# Selecting from crystals of space group P-43m by Grüneisen parameter

We calculate the Grüneisen parameter of 10 crystals of space group P-43m one after another, with r2SCAN in VASP, until one lands within 0.020 of 0.643.

From earlier calculations, the candidates have the following Debye temperatures:

\begin{tabular}{lr}
\hline
candidate & elastic Debye temperature (K) \\
\hline
MgHg3Te4 & 146 \\
SiGe3C4 & 820 \\
Mg4Te3Se & 212 \\
Mg3HgTe4 & 174 \\
Si3GeC4 & 1031 \\
Cu3AsSe4 & 245 \\
Cu3PSe4 & 268 \\
Ga3BN4 & 773 \\
Mg4TeSe3 & 244 \\
GaB3N4 & 1249 \\
\hline
\end{tabular}

Among crystals of space group P-43m, earlier results show that a higher Debye temperature mostly goes with a larger Grüneisen parameter. This guides the choice. The search begins with Cu3PSe4, whose Grüneisen parameter is 1.290. The value is too high. Next comes MgHg3Te4, with a lower Debye temperature of 146 K, and it gives 0.640. That is within the tolerance, so this crystal is the one sought. The search stops here.